The goal is a maximum atomic spin moment of 2.085 μB, within 0.090 μB, among 12 films that contain phosphorus. Each candidate is calculated in turn, using PBE in SIESTA. The structures had been relaxed beforehand with PBEsol. From earlier calculations, the density of states near the Fermi level of every candidate is already known:

| candidate | crystal structure | film | DOS within 0.2 eV of the Fermi level (states/eV per atom) |
|---|---|---|---|
| V3AsP2(10-10) | – | 8 Å, As at the surface | 0.8 |
| V3P2S(10-10) | – | 8 Å, S at the surface | 0.9 |
| MnFeP2(010) | Pmn2_1 | 15.5 Å | 0.7 |
| VNiP(110) | half-Heusler | 9.5 Å | 1.1 |
| FeCo2WP2(100) | Pmn2_1 | 5.4 Å | 0.9 |
| CaMn2P2(11-20) | P-3m1 | 5.6 Å | 0.6 |
| Ba3Mn6As2P4(101) | – | 11 Å, As at the surface | 0.7 |
| BaMn2P2(101) | – | 11 Å, P at the surface | 0.7 |
| V3P2Se(10-10) | – | 8 Å, Se at the surface | 1.0 |
| ScMnNi2P2(010) | Pmc2_1 | 6.9 Å | 0.6 |
| LaCo2P2(101) | I4/mmm | 10.6 Å | 0.8 |
| Ba3Mn6Sb2P4(101) | – | 11 Å, Sb at the surface | 0.7 |

Among films that contain phosphorus, a higher density of states near the Fermi level has mostly gone with a smaller maximum atomic spin moment in earlier results, and the search uses this as a guide.

1. The first candidate is V3P2Se(10-10), with a maximum atomic spin moment of 0.972 μB.
2. Since the result falls short, the next pick has a lower density of states near the Fermi level: V3AsP2(10-10) at 0.8 states/eV per atom, yielding 0.777 μB.
3. Against expectation, V3AsP2(10-10) took the value away from the target. Clearly more than density of states near the Fermi level matters here, and the search goes on. With the result too low, we turn to ScMnNi2P2(010), which has a lower density of states near the Fermi level (0.6 states/eV per atom). Result: 2.879 μB.
4. Too high. Moving to a higher density of states near the Fermi level, we try MnFeP2(010) (0.7 states/eV per atom) and get 2.145 μB.

This crystal is the one sought, so the search ends after four runs.